The question is which of 14 crystals that contain magnesium has a formation energy of -2.042 eV/atom, within 0.100 eV/atom. The formation energy is calculated one candidate at a time with MACE-MPA-0 in MACE 0.3.16. For each candidate, the volume per atom is already available from earlier calculations. These values are collected in the following table.

<table>
<tr><th>candidate</th><th>volume per atom (Å³)</th></tr>
<tr><td>Mg3B2O6 (Pnnm)</td><td>9.6</td></tr>
<tr><td>MgGeP2 (I-42d)</td><td>22.3</td></tr>
<tr><td>MgZn6O7 (R3m)</td><td>12.4</td></tr>
<tr><td>MgSnN2 (I-42d)</td><td>14.4</td></tr>
<tr><td>Mg3Sc (Imm2)</td><td>23.4</td></tr>
<tr><td>MgZn4CdO6 (P3)</td><td>13.0</td></tr>
<tr><td>YMgNO (P4/mmm)</td><td>12.7</td></tr>
<tr><td>MgAg2SiS4 (P1)</td><td>22.3</td></tr>
<tr><td>MgZnCd2O4 (Pm)</td><td>14.4</td></tr>
<tr><td>MgAl (Fd-3m)</td><td>19.5</td></tr>
<tr><td>Mg3ZnO4 (P2_1/m)</td><td>9.8</td></tr>
<tr><td>MgZn4CuO6 (P3m1)</td><td>12.3</td></tr>
<tr><td>Mg2ZnCdO4 (R-3m)</td><td>10.7</td></tr>
<tr><td>MgZn3TeS3 (P3m1)</td><td>23.1</td></tr>
</table>

Earlier results for crystals that contain magnesium show that those with a larger volume per atom mostly have a higher formation energy. This trend guides the choice of candidates. The calculation for Mg3ZnO4 comes first. It yields -2.486 eV/atom. Too low, so we move to a larger volume per atom. The candidate is MgZn4CuO6, at 12.3 Å³. The calculation yields -1.592 eV/atom. The target is estimated at a volume per atom of about 11.0 Å³ by a straight line through the last two points, and Mg2ZnCdO4, with 10.7 Å³, is the closest remaining choice. It gives -2.031 eV/atom. This matches the target of -2.042 eV/atom within the tolerance. It is the crystal that was sought.